The lattice parameter b of Lu4PdGe8 (Pmm2) depends on the pressure. Using PBEsol in GPAW, we search for the setting that brings it to 3.9347 Å, within 0.0060 Å. The setup permits calculations at 0, 2.5, 5 and 10 GPa, and no other values can be chosen.

The first run, at 0 GPa, gives 3.9689 Å. The value obtained so far is too high. Since pressure usually shortens the lattice parameters, the next run uses 5 GPa, which gives 3.9056 Å.

A linear estimate from the last two runs places the target near 2.7 GPa. We therefore run at 2.5 GPa, the closest setting available, and obtain 3.9345 Å. This result lies within the tolerance of the target, and the search ends here.